Of 11 crystals that contain molybdenum, the one whose Fermi velocity equals 3.661 ×10⁵ m/s to within 0.090 ×10⁵ m/s is to be identified. Calculations are done singly, with r2SCAN using VASP. The structures used here are those obtained from a relaxation with PBE. The candidates and their known values of the mean atomic mass are listed below.

| candidate | mean atomic mass (u) |
|---|---|
| MoC (WC type) | 54.0 |
| AgMo3 (Cmmm) | 98.9 |
| TiMoH (Cm) | 48.3 |
| MoSiC2 (P-4m2) | 37.0 |
| MoN (NiAs type) | 55.0 |
| TiMo3 (Cmmm) | 83.9 |
| ZrMoN2 (P-6m2) | 53.8 |
| TaWMo (P3m1) | 153.6 |
| AlCo2Mo (P4/mmm) | 60.2 |
| NiCuMo (P3m1) | 72.7 |
| TaMoN2 (P-3m1) | 76.2 |

The choice is guided by a trend seen in earlier results for crystals that contain molybdenum: where the mean atomic mass is higher, the Fermi velocity is mostly higher as well.

Starting with AlCo2Mo, the result was 4.491 ×10⁵ m/s. The result exceeds the target. The next candidate is therefore TiMoH, whose mean atomic mass is lower at 48.3 u. Its result was 3.663 ×10⁵ m/s. This identifies the crystal in question, and no further candidates were examined.